The objective was a defect formation energy of 2.9 eV, within 0.4 eV, from one of 13 germanium vacancies. Candidates were calculated one after another in SevenNet with SevenNet-l3i5.

Values of outward shift of the neighbours for all candidates, taken from previous calculations, were as follows.

| candidate | crystal structure | defect | mean outward shift of neighbours (Å) |
|---|---|---|---|
| Si2GeO6 | C2 | Ge vacancy, cell of 35 atoms | -0.013 |
| Ge3PbO8 | Immm | Ge vacancy (site 2 of 2), cell of 23 atoms | 0.064 |
| SiGeSn | P3m1 | Ge vacancy (next to 4 Si), cell of 23 atoms | -0.618 |
| Pt6SiGe2 | P-62m | Ge vacancy, cell of 26 atoms | 0.002 |
| Si5Ge6Sn | Pm | Ge vacancy (site 1 of 6), cell of 23 atoms | -0.274 |
| Si5Ge3 | P3m1 | Ge vacancy (site 1 of 3), cell of 31 atoms | -0.302 |
| SiGe2Pb | Pmn2_1 | Ge vacancy (next to 1 Pb and 3 Si), cell of 31 atoms | -0.413 |
| GaAuGeTe4 | I-4 | Ge vacancy, cell of 34 atoms | -0.510 |
| HfSiGe2O8 | Cmmm | Ge vacancy, cell of 23 atoms | 0.174 |
| Ti3GeO8 | C2/m | Ge vacancy, cell of 47 atoms | 0.190 |
| Si4Ge6SnPb | Pm | Ge vacancy (site 6 of 6), cell of 23 atoms | -0.299 |
| TiGeO4 | F-43m | Ge vacancy, cell of 23 atoms | -0.279 |
| Si7Ge8Sn | Pm | Ge vacancy (site 5 of 8), cell of 31 atoms | -0.618 |

Earlier results for germanium vacancies showed that those with a larger outward shift of the neighbours mostly had a higher defect formation energy. This trend was used to choose the next candidate.

1. Run one was done for the Ge vacancy in Si2GeO6 and gave 12.1 eV.
2. The value was above the target. The Ge vacancy in SiGeSn followed, with a smaller outward shift of the neighbours of -0.618 Å, and yielded 1.3 eV.
3. A straight-line estimate through the two latest results pointed to an outward shift of the neighbours near -0.528 Å. Among the candidates left, the Ge vacancy in GaAuGeTe4 (-0.510 Å) was closest. Its result was 1.3 eV.
4. Too low. The next candidate, the Ge vacancy in SiGe2Pb, had a larger outward shift of the neighbours (-0.413 Å) and gave 0.9 eV.
5. The Ge vacancy in SiGe2Pb did not follow the rule of thumb: its result moved away from the target. The outward shift of the neighbours alone was therefore not decisive, and further candidates were calculated. With the result too low, the search moved to a larger outward shift of the neighbours: the Ge vacancy in Si4Ge6SnPb (-0.299 Å), which gave 1.7 eV.
6. With the result too low, the search moved to a larger outward shift of the neighbours: the Ge vacancy in Si5Ge6Sn (-0.274 Å), which gave 2.5 eV.

This crystal matched the requirement, and the search ended after six runs.